Exercise: the pressure that gives CuPd (CsCl type) a chosen volume per atom

Problem: for CuPd (CsCl type), which pressure brings the volume per atom to 12.44 Å³ within 0.05 Å³? Each trial is an HSE06 calculation in the unnamed plane-wave code. The search is restricted to 0, 4, 8, 12 and 16 GPa, since no other settings can be run.

At 0 GPa, the first run gives 13.52 Å³. With the value too high and given that pressure lowers the volume per atom, the search moves to 4 GPa. Result: 13.18 Å³. A linear estimate gives about 12.7 GPa. The nearest setting that can be run is 12 GPa. It gives 12.64 Å³. By a straight line through the last two runs, the target lies at about 15.0 GPa. Running 16 GPa, the closest available, yields 12.42 Å³. This lies within the tolerance, so the search ends after four runs.

All runs described above appear in the table below, in the sequence in which they were carried out.

```
pressure (GPa)  volume per atom (Å³)
0                              13.52
4                              13.18
12                             12.64
16                             12.42
```